This search determines which of 9 crystals that contain arsenic reaches a mean nearest-neighbour distance of 2.1767 Å within 0.0300 Å. The mean nearest-neighbour distance is obtained with LDA in Quantum ESPRESSO, for one candidate per run. For guidance, the previously known mean atomic mass of each candidate is listed.

```
candidate  structure  mean atomic mass (u)
Sn2AsI          R-3m                109.81
LiAsO3           R-3                 25.97
YVAs4         Pmn2_1                 73.26
B3SbAsP         Imm2                 43.35
AlIn2As3        Imm2                 80.23
GaBSbAs         Pmm2                 69.30
Al4AsN3        P-43m                 28.11
ScFeAsO       P4/nmm                 47.93
Li2AuAs      Heusler                 71.44
```

In earlier results for crystals that contain arsenic, crystals with a higher mean atomic mass mostly also had a larger mean nearest-neighbour distance, and this is used to direct the search. Run 1, GaBSbAs: 2.2593 Å. Above target. Selecting a lower mean atomic mass: ScFeAsO, mean atomic mass 47.93 u, result 2.1711 Å. This is the crystal that was looked for. No further candidates are examined.